# A crystal with a given density of states near the Fermi level among crystals of space group P4/mmm

Goal: a density of states near the Fermi level of 0.135 states/eV per atom, within 0.020 states/eV per atom, among 10 crystals of space group P4/mmm. Candidates are calculated singly with r2SCAN in GPAW. Each candidate comes with its mean atomic mass, which is already known:

```
candidate	mean atomic mass (u)
CuSnPF	58
TaSnPb2O6	81
Hg4TeSe2S	140
TiVPb2O6	61
ZrTaC2	74
MgCd4Ag5	101
ZnIn2GeO6	46
LaTiSeO2	60
RuW	142
ZrGa5Co	71
```

Earlier results for crystals of space group P4/mmm show that those with a higher mean atomic mass mostly have a higher density of states near the Fermi level. This guides the choice of the next candidate.

Starting with MgCd4Ag5, the density of states near the Fermi level comes out as 0.242 states/eV per atom.

The value exceeds the target. A crystal with a lower mean atomic mass is next, TaSnPb2O6 with 81 u, and it gives 0.362 states/eV per atom.

For TaSnPb2O6, the result lies further from the target than before. This shows that the mean atomic mass does not determine everything. We need to come down, so we choose ZnIn2GeO6, whose mean atomic mass is lower, at 46 u. This gives 0.133 states/eV per atom.

The match is within the tolerance, so the search over crystals is complete.